Calculations with SevenNet-l3i5+D3(BJ) in SevenNet are used to find out at which pressure the lattice parameter c of InCuBr4 (C2/m) equals 6.69 Å, within 0.01 Å. Only the following settings are available for runs: 0, 0.5, 1, 1.5 and 2 GPa.

At 0.5 GPa, the starting point, the result is 6.61 Å. At this stage the value is too low. Physics helps with the next step: pressure usually shortens the lattice parameters. We therefore choose 0 GPa, which gives 6.68 Å. The value falls within the tolerance, so no further runs are needed. In all, the search took two runs.